Sought is the thickness of a film with (11-20) faces at which CoCu (WC type) has a mean nearest-neighbour distance of 2.463 Å, within 0.001 Å. Calculations with EAM in LAMMPS are used. Runs are restricted to 3.7, 4.9, 6.1 and 7.4 Å, and no other settings can be used.

At 7.4 Å, a value of 2.472 Å is obtained.

The opening run at the outermost setting gave too high a value. The search was accordingly continued on the only side left, with 4.9 Å, for which 2.463 Å was obtained. With this, 2.463 Å is matched within the tolerance after two runs, and the search is closed.